At which biaxial strain in the (100) plane does the mean nearest-neighbour distance of Zr2TiGeO8 (Cm) come to 1.8969 Å, within 0.0004 Å? This question is answered here with PBEsol calculations in Quantum ESPRESSO. Only the settings 0, +1, +2 and +3 % were available for the runs.

I started with a run at 0 %, which gives 1.8889 Å.

Physics gives a clear hint here: stretching a crystal usually moves its atoms apart. With the value too low, the next setting to try was +1 %, and it produced 1.8926 Å.

A linear estimate from the last two runs puts the target near +2.2 %, so I chose the nearest available setting, +2 %, where the result is 1.8961 Å.

The previous step went the right way without getting far enough, and so the next run at +3 %, further on, gives 1.8970 Å.

That is within the tolerance, so this run concluded the search.

If one interpolates between the runs, the value of exactly 1.8969 Å would lie at about +2.89 %.